This section asks what biaxial strain in the (001) plane brings the band gap of CaF2 (fluorite) to 7.88 eV. A tolerance of 0.01 eV applies, and the calculations use r2SCAN+rVV10 in VASP 6.6.1. All calculations start from structures that had been relaxed with PBEsol. Runs can be carried out at -3, -2, -1 and 0 %, and at no other setting.

The first setting tried is -3 %. It gives 7.96 eV. The opening run, at an outermost setting, returned a value above the target. All remaining candidates lie on one side of it. The search continues with -1 %, which gives 7.92 eV. Since the last step fell short, the setting is pushed further to 0 %. The result is 7.88 eV. The target is reached at 0 %, where the value is 7.88 eV. Altogether three runs were made.